## Formation energy across crystals that contain lead

Which of 11 crystals that contain lead gives a formation energy of -2.31 eV/atom? We accept results within 0.08 eV/atom. Calculations use r2SCAN+rVV10 in the unnamed plane-wave code, one candidate at a time. Known values of mean atomic mass for the candidates:

```
candidate   structure  mean atomic mass (u)
GeSnPb6Se8         Cm                129.14
PbO            P6_3mc                111.60
SrNb2PbO6       Fm-3m                 57.66
MgNb2Pb3O9      P-3m1                 65.05
SiSnPb2P4         I-4                 85.64
CdPbI4           R-3m                137.87
Pb2SeS         P4/nmm                131.36
TaInPb2O6      P4/mmm                 80.62
CdPbSe2          P4mm                119.39
ZnPbSe2          P3m1                107.63
CaWPb2O6         I4/m                 73.43
```

In earlier results for crystals that contain lead, candidates whose mean atomic mass is higher mostly have a formation energy that is higher. We rely on this when choosing.

The search begins with ZnPbSe2, which gives -0.56 eV/atom. Too high. We move to a lower mean atomic mass and try MgNb2Pb3O9 (65.05 u). The result is -2.35 eV/atom. The result is close enough to the target. So this crystal is the one we wanted.